Calculations with PBEsol in VASP were used to determine at which share of Ge replaced by Si the lattice parameter c of AlMoGe (P3_212) comes to 6.599 Å, within 0.004 Å. Runs are available at 0, 33.3, 66.7 and 100 % and at no other settings, which means the setting in question can only be one of these.

Starting at 100 %, the calculation gives 6.571 Å.

With the first run placed at an extreme setting and its result too low, the remaining choices all lay on one side of it. The search therefore continued with 66.7 %, and the result there was 6.600 Å. The target of 6.599 Å is reached at 66.7 %, which gives 6.600 Å, after two runs.